The question addressed was at what pressure the static permittivity of In2Ge2O7 (Fd-3m) would be 18.1, with a tolerance of 0.1. It was answered by a series of PBEsol calculations in VASP 6.6.1. Only the settings 0, 1.5, 3 and 4.5 GPa were accessible to the calculations.

Starting at 3 GPa, the calculation gave a value of 18.6.
The value was above the target. To establish the direction of change, a second run was made at 0 GPa, and it gave 20.0.
The last two results, joined by a straight line, pointed to roughly 4.1 GPa. Since 4.5 GPa was the nearest available setting, the run was made there, giving 18.0.
This met the target of 18.1 within the tolerance, and no further runs were made.